We search among 10 crystals that contain aluminium for one with a minimum direct gap of 1.07 eV within 0.07 eV, computing one candidate after the other with PBEsol in the unnamed plane-wave code.

We start from the formation energy of the candidates, which earlier calculations provide and the following table shows.

| candidate | formation energy (eV/atom) |
|---|---|
| Nb3Al3N8 (Pm) | −0.9556 |
| AlIn2As2P (Cm) | −0.2873 |
| AlGa5As2P4 (Cm) | −0.3943 |
| AlInBN3 (P3m1) | −0.4247 |
| AlGaO3 (R-3) | −2.5085 |
| ScAl2SbO6 (R3) | −2.6747 |
| AlBiS3 (R3c) | −0.6950 |
| AlGa5N6 (R3) | −0.7326 |
| Sc2AlInO6 (P-6m2) | −2.8744 |
| Al2GaInP4 (P-4m2) | −0.4312 |

For crystals that contain aluminium, earlier results link a higher formation energy mostly to a smaller minimum direct gap. We pick candidates with this in mind.

First we compute ScAl2SbO6 and find a minimum direct gap of 2.79 eV. That is too high, so we take a crystal with a higher formation energy: Nb3Al3N8, with −0.9556 eV/atom. It gives 1.11 eV. The result satisfies the target 1.07 eV, so the search ends here. It takes two runs.